The aim is to find the share of Al replaced by Ti at which AlN (rock salt) has a Debye temperature of 1134 K, within 20 K. Each run is a PET-OMAD-S calculation in UPET. No settings other than 0, 25, 50, 75 and 100 % can be run.

The search begins at 100 %, which gives 862 K.

The value from the first run, taken at a range limit, is under the target. The search continues on the one open side with 75 %, which gives 933 K.

The last two results, joined by a straight line, reach the target at about 4 %. At 0 %, the nearest available setting, the result is 1190 K.

A linear estimate from the last two runs puts the target near 16 %. The next run is at 25 %, the closest setting available, and gives 1132 K.

This is within the tolerance, and the search ends after four runs.